This part of the report searches 11 films that contain selenium for one with an ionisation energy of 6.13 eV, within 0.08 eV, and the ionisation energy of each candidate is calculated in turn with r2SCAN in the unnamed plane-wave code.

The band gap of each candidate is already known from earlier calculations and is listed in the table below.

| candidate | crystal structure | film | band gap (eV) |
|---|---|---|---|
| Mg2SeS(11-20) | – | 8 Å, S at the surface | 3.74 |
| Li2Nb2SeO5(10-11) | – | 9 Å, Se at the surface | 2.45 |
| ScInSe2(11-20) | R3m | 3.8 Å | 2.11 |
| Cd2Hg2Te3Se(11-20) | R3m | 9.3 Å | 1.25 |
| Cd3Hg2SeS4(100) | I-4m2 | 4.2 Å | 1.75 |
| SnPb2Se3(100) | Immm | 8.5 Å | 1.18 |
| ThSeO(100) | P4/nmm | 8.0 Å | 2.16 |
| Zn2BeSe2S(11-20) | P3m1 | 7.6 Å | 3.04 |
| Ag2SnTe2Se(010) | Cmc2_1 | 6.7 Å | 1.10 |
| Zn2CdSe3(10-10) | P6_3mc | 3.5 Å | 2.36 |
| MgSn2Pb2Se5(100) | Imm2 | 8.3 Å | 1.26 |

Previous results for films that contain selenium reveal a tendency for a larger band gap to accompany a higher ionisation energy, and the candidates were chosen with this in mind.

The search begins with SnPb2Se3(100), for which the calculation gives 4.63 eV. The value is below the target, so the search moves to a candidate with a larger band gap. This is Zn2BeSe2S(11-20), whose band gap is 3.04 eV, and it gives 6.15 eV. As this falls within the allowed deviation from 6.13 eV, this crystal is the one that was sought, and the search stopped here.